Adjusting the strain along [001] under uniaxial stress to set the uniaxial stress of ZrTi3O8 (P-4m2)

We sought the strain along [001] under uniaxial stress at which ZrTi3O8 (P-4m2) had a uniaxial stress of 1.8 GPa, within 0.4 GPa, and answered the question with PET-MAD-S 1.6 in UPET. Calculations could be performed at -3, -1.5, +1.5 and +3 %, and at these settings alone.

The search began at -3 %, where the value came out at -3.9 GPa. The current result was too low. As more stretching needs more tensile stress, the setting was moved to +1.5 %, where the value came out at 1.8 GPa. This lay within the tolerance of the target, and the search ended there after two runs.